Target: a volume per atom of 11.14 Å³ for HfTiTa2Nb2C6 (P3m1), within 0.01 Å³. Setting: strain along [0001] under uniaxial stress. Method: PBEsol in the unnamed code. The available settings are limited to -1.2, 0, +1.2 and +2.4 %.

The first run, at 0 %, gives 11.00 Å³. The current value is too low. It is known that stretching a crystal usually gives it more volume, so +2.4 % is the sensible next setting. It gives 11.14 Å³. At +2.4 % the result is 11.14 Å³, which meets the target of 11.14 Å³. That took two runs.